Setting the pressure to reach a wanted Fermi velocity for ZrWN2 (P4/mmm)

Here is a search problem. For ZrWN2 (P4/mmm), at which pressure does the Fermi velocity come to 6.323 ×10⁵ m/s within 0.005 ×10⁵ m/s? The runs use PBEsol in GPAW 26.7.0. Keep in mind that results can be obtained for 0, 1.5, 3 and 4.5 GPa only, so those are the settings we can check.

Our first try is at 0 GPa, and it comes out at 6.256 ×10⁵ m/s. We began at one end of the range and got a value below the target. The search can only continue in one direction now. Trying 3 GPa gives 6.324 ×10⁵ m/s. This meets the target of 6.323 ×10⁵ m/s within the tolerance, which took two runs in all.